The goal is a minimum direct gap of 1.818 eV, within 0.020 eV, for ZnS (R3m). The setting to adjust is the biaxial strain in the (11-20) plane, and each run uses PBE in CP2K 2026.2. The settings that can be run are -1.5, 0, +1.5 and +3 %, and nothing in between.

We start at 0 % and obtain 1.991 eV.

At this point the result is too high, but one run cannot show the direction. A second run at +3 % yields 1.639 eV.

The last two runs, joined by a straight line, point to about +1.5 %. At +1.5 %, the nearest setting available, the result is 1.820 eV.

This result lies within the tolerance, and the search ends here.